Selecting among crystals of space group P-4m2 by volume per atom

The search covers 11 crystals of space group P-4m2 and stops at one whose volume per atom is 17.4 Å³, within 0.6 Å³. Calculations use MACE-MPA-0 in MACE, one candidate per run. For all candidates, the mean atomic mass is known beforehand:

```
candidate    mean atomic mass (u)
InAuSb2                       139
Si7C                           26
AlIn5P6                        66
Co3Pd3PtW                     109
V3Ga2Fe3C2                     48
Mg3CdCu8                       58
Al4Cu11Ag                      57
La2ZnNiSb4                    111
Mn3Zn2Cr3C2                    48
Y2TaNbO8                       48
Sc2Al3Pd3                      61
```

Earlier results for crystals of space group P-4m2 show that those with a higher mean atomic mass mostly have a larger volume per atom. The search uses this to choose the next candidate.

The first candidate is AlIn5P6, with a volume per atom of 25.6 Å³.

The result lies above the target. Next is Si7C, whose mean atomic mass of 26 u is lower, and the calculation gives 17.5 Å³.

The result is close enough to the target, and the search stops at this crystal.